Our aim was to tune the biaxial strain in the (001) plane until the in-plane stress of AlNi2Cu3 (Pm) came within 0.70 GPa of 3.38 GPa. All runs were done in VASP with PBE. The calculations could be done at -2.4, -1.2, +1.2 and +2.4 % only.

The run at +2.4 % comes out at 5.91 GPa. Our current value is too high. From physics we expect that more stretching needs more tensile stress. Following that, we chose +1.2 %, and it gave 3.21 GPa. That lies within the tolerance of the target, so no more runs are needed. An interpolation between the runs puts the exact value of 3.38 GPa at about +1.28 %.